**A target ionisation energy among films with (11-20) faces**

Which of 9 films with (11-20) faces has an ionisation energy of 5.27 eV, within 0.03 eV, is settled here by calculating the candidates one after another with optB88-vdW in CP2K. Structural relaxation had already been done with PBE, and the calculations use those structures.

For each candidate, the band gap is already known from earlier calculations and is given in the following table.

```
candidate           crystal structure             film  band gap (eV)
Pb2SeS(11-20)                    R-3m            4.3 Å            1.7
SiGe3(11-20)                     P3m1  6.0 Å, H-capped            2.0
B2PN(11-20)                       R3m            8.7 Å            0.5
Al3Ga2SbAs4(11-20)                R3m            8.2 Å            1.0
Cd2TeSe(11-20)                   P3m1            6.8 Å            1.6
Ge4SnC(11-20)                    P3m1            7.8 Å            0.2
AlGa4As5(11-20)                   R3m            6.1 Å            0.4
Al4GaSbAs4(11-20)                 R3m            8.3 Å            1.1
Sc3InN4(11-20)                   R-3m            8.1 Å            0.5
```

As earlier results for films with (11-20) faces show, those with a larger band gap tend to have a higher ionisation energy, which serves as a guide in choosing candidates.

1. First, Pb2SeS(11-20) is calculated, giving an ionisation energy of 4.92 eV.
2. Since the value is too low, a crystal with a larger band gap is chosen next. This is SiGe3(11-20), with 2.0 eV, and it gives 5.28 eV.

This crystal is therefore the one that was sought.